Tuning YNi2B2C (I4/mmm) to a chosen c-axis Drude plasma energy by varying the biaxial strain in the (001) plane

Our aim is a c-axis Drude plasma energy of 4.804 eV for YNi2B2C (I4/mmm), within 0.030 eV. The setting to vary is the biaxial strain in the (001) plane, and each run is a PBEsol calculation in the unnamed code. Runs can be done at -3, -2, -1 and 0 %, but not at any setting in between or beyond.

A first calculation at 0 % yields 4.199 eV. Starting at one end of the range gave a value below what we want. From here the search can only go one way, so we try −1 %. The result is 4.459 eV.

A straight line through the last two runs reaches the target at about −2.3 %. The nearest available setting is −2 %, which gives 4.631 eV. From a straight line through the two latest results, the target should be reached at about −3.0 %. Running at −3 %, the nearest option, gives 4.787 eV. This lies within the tolerance, and we stop here after four runs.